Reaching a target density for NiRu3 (Pmm2) by adjusting the biaxial strain in the (001) plane

The target is a density of 11.21 g/cm³ for NiRu3 (Pmm2). A deviation of up to 0.01 g/cm³ is acceptable. We change the biaxial strain in the (001) plane and calculate with CHGNet 0.3.0 in the chgnet package. Only the following settings can be chosen for a run: -1.5, -0.75, 0, +0.75 and +1.5 %.

Our starting point is 0 %. There the calculation gives 11.32 g/cm³. The current value is too high. Here the physics helps, since stretching a crystal usually lowers its density. The next setting is therefore +0.75 %. It gives 11.25 g/cm³. Draw a straight line through the last two runs. It reaches the target at about +1.18 %. The nearest available setting is +1.5 %, which gives 11.20 g/cm³. We have hit the target within the tolerance. The search is over.